The goal is to find the thickness of a film with (11-20) faces that brings the ionisation energy of CaBe2As2 (P-3m1) to 4.26 eV, with a tolerance of 0.01 eV. Each run is an HSE06 calculation in VASP 6.6.1. All calculations start from structures relaxed beforehand with LDA. In this exercise, calculations are limited to 5.7, 7.6, 9.5 and 11.4 Å.

Starting at 5.7 Å, we obtain 4.54 eV.

With 7.6 Å, the next run gives 4.43 eV. This is the only direction left, because the first run used the last setting at one end of the range and its value was too high.

This is an improvement, but not yet enough, so we continue to 9.5 Å and get 4.32 eV.

The direction was right, the step too small. At 11.4 Å, further along, the result is 4.26 eV.

This lies within the tolerance of the target, so no further runs are needed.